At which share of Ge replaced by Si does Ge3Sn (P3m1) attain a volume per atom of 26.3 Å³, within 0.1 Å³? MACE-MPA-0 calculations in MACE address this. Within this study, simulations are restricted to 0, 11.1, 55.6, 88.9 and 100 %.

The first run, at 55.6 %, gives 24.9 Å³. This is too low, and one run does not indicate the direction, so a second run at 100 % follows. It gives 24.0 Å³. Since the previous step moved away from the target, the search turns to 11.1 %, yielding 26.0 Å³. Moving further in the same direction, we run at 0 % and obtain 26.3 Å³. Agreement with the target of 26.3 Å³ is within the tolerance, which concludes the search after four runs.